Strain along [001] under uniaxial stress and the volume per atom of FeNiB (Fmmm)

This search looked for the strain along [001] under uniaxial stress that brought the volume per atom of FeNiB (Fmmm) to 8.52 Å³, within 0.01 Å³, using PBEsol calculations in VASP 6.6.1. The calculations could be set up only at the following settings: -1.5, 0, +1.5 and +3 %.

The first run, at 0 %, gave 8.56 Å³.

The last value was too high. The next setting, -1.5 %, was taken from the side indicated by the fact that stretching a crystal usually gives it more volume, and the run gave 8.52 Å³.

The result matched the target of 8.52 Å³ within the tolerance, and no further runs were made.